At what biaxial strain in the (0001) plane does the density of NaSn2As2 (R-3m) come to 5.39 g/cm³, within 0.01 g/cm³? Calculations with PBEsol in VASP answer this. Values exist only at -0.5, 0, +0.5 and +1 %, with no intermediate settings.

Initially, at 0 %, the value is 5.35 g/cm³. The value so far is too low. Since stretching a crystal usually lowers its density, the next run uses -0.5 %, which gives 5.39 g/cm³. This is within the tolerance of the target, and the search ends.